# Looking among crystals of space group R3 for one with a given band gap

The question is which of 12 crystals of space group R3 has a band gap of 2.22 eV, within 0.10 eV. The band gap is calculated with r2SCAN+D3(BJ) in the unnamed plane-wave code, one candidate at a time.

For each candidate, the mean nearest-neighbour distance is available from earlier calculations:

```
candidate	mean nearest-neighbour distance (Å)
Zr3Se5S	2.63
Ga7As6P	2.41
AlGa4InP6	2.37
Sc3GaIn2N6	2.04
Mg2AsPSe6	2.35
NaLiTaNbO6	1.96
Ti3Te5Se	2.66
Hf3SeS5	2.55
ScGaIn2O6	2.02
ScGa3O6	1.94
Sc3Ga2InN6	2.01
Sn3SeS5	2.58
```

To pick the next candidate, it helps that earlier results for crystals of space group R3 show the band gap mostly falling as the mean nearest-neighbour distance rises: a larger mean nearest-neighbour distance tends to mean a smaller band gap. A first run on ScGa3O6 yields 4.21 eV. With the last result too high, Ga7As6P follows (mean nearest-neighbour distance 2.41 Å, which is larger), and it gives 1.27 eV. To bring the value up, Sc3GaIn2N6 is next, as its mean nearest-neighbour distance is smaller (2.04 Å). The result is 2.01 eV. That is too low, so a crystal with a smaller mean nearest-neighbour distance comes next: Sc3Ga2InN6, whose mean nearest-neighbour distance is 2.01 Å. It gives 2.27 eV. With that, the search is over, since this crystal meets the target within tolerance.